Which of the 8 films that contain mercury reaches a surface energy of 1.5 J/m², within 0.1 J/m², follows from calculations with PET-OMAD-S+D3(BJ) in UPET 0.3.1, run for one candidate at a time.

The table below lists the mean nearest-neighbour distance for each candidate, taken from earlier calculations.

| candidate | crystal structure | film | mean nearest-neighbour distance (Å) |
|---|---|---|---|
| Hg3TeS2(11-20) | P3m1 | 4.3 Å | 2.505 |
| Zn3Hg2Te5(100) | I-4m2 | 8.8 Å | 2.629 |
| ZnCdHgS3(010) | Imm2 | 7.9 Å | 2.370 |
| MgZnHgS3(11-20) | P3m1 | 4.0 Å | 2.282 |
| ZnCd3HgTe5(010) | Cm | 4.5 Å | 2.671 |
| Hg5Te2Se2S(11-20) | R3m | 4.4 Å | 2.588 |
| ZnCdHgTe3(100) | Imm2 | 4.5 Å | 2.656 |
| Mg3Zn2HgO6(100) | C2 | 9.8 Å | 1.942 |

For films that contain mercury, earlier results link a larger mean nearest-neighbour distance to a lower surface energy in most cases. The choice of the next candidate follows this trend.

The first candidate is Hg5Te2Se2S(11-20). Its surface energy is 0.3 J/m². That is too low, so the next candidate has a smaller mean nearest-neighbour distance: Mg3Zn2HgO6(100), with a mean nearest-neighbour distance of 1.942 Å. It gives 1.5 J/m². The search ends here, after two runs, with this crystal as the answer.